**Which of the crystals of space group P312 has the wanted formation energy**

We search 11 crystals of space group P312 for a formation energy of -2.2029 eV/atom, within 0.0900 eV/atom. Candidates are calculated one by one with PBEsol in VASP 6.6.1.

The mean nearest-neighbour distance of every candidate is known from earlier calculations. The table lists them.

| candidate | mean nearest-neighbour distance (Å) |
|---|---|
| CaMoSnO6 | 1.994 |
| Hf6CO | 2.225 |
| ScGaCu2O4 | 1.886 |
| Li2FeP2Se6 | 2.342 |
| GaBiTeO6 | 1.998 |
| KNiS6I | 2.350 |
| InAg5AsO6 | 2.052 |
| KPdS6I | 2.451 |
| KPtS6I | 2.456 |
| SrMnWO6 | 1.966 |
| TiSnO4 | 1.832 |

A guide for crystals of space group P312: when the mean nearest-neighbour distance is larger, the formation energy is mostly higher. Earlier results show this. Starting with GaBiTeO6, we obtain -1.4677 eV/atom. Since the value is too high, the next candidate has a smaller mean nearest-neighbour distance. That is TiSnO4, with 1.832 Å. Its result is -2.1782 eV/atom. This crystal fits. No further candidate is needed.